Finding the pressure that gives CaCO3 (R-3c) a chosen effective hole mass

The pressure is varied until the effective hole mass of CaCO3 (R-3c), calculated with r2SCAN+rVV10 in VASP, lies within 0.01 mₑ of 2.40 mₑ. Calculations are available only at 0, 5, 10 and 20 GPa.

The first run, at 5 GPa, gives 2.49 mₑ.

This is too high, and one run does not show which way to go, so a second run follows at 10 GPa. It gives 2.40 mₑ. That lies close enough to the target of 2.40 mₑ, and the search stops here.